Finding the strain along [0001] under uniaxial stress at which ZrHfN2 (P-6m2) reaches a target mean nearest-neighbour distance

The goal is a mean nearest-neighbour distance of 2.3008 Å for ZrHfN2 (P-6m2), within 0.0009 Å, by adjusting the strain along [0001] under uniaxial stress. The runs below were done with PBE in Quantum ESPRESSO. Of all the settings one might want, only 0, +1.2, +2.4 and +3.6 % can actually be computed.

The first calculation is at 0 % and yields 2.2823 Å.

So far the result is too low, and because stretching a crystal usually moves its atoms apart, the search moves to +1.2 %. That run gives 2.2886 Å.

From a straight line through the two most recent results, the target should be at about +3.5 %. The run at +3.6 %, as close as possible to that, gives 2.3010 Å.

That is within tolerance of the target, so the search stops here.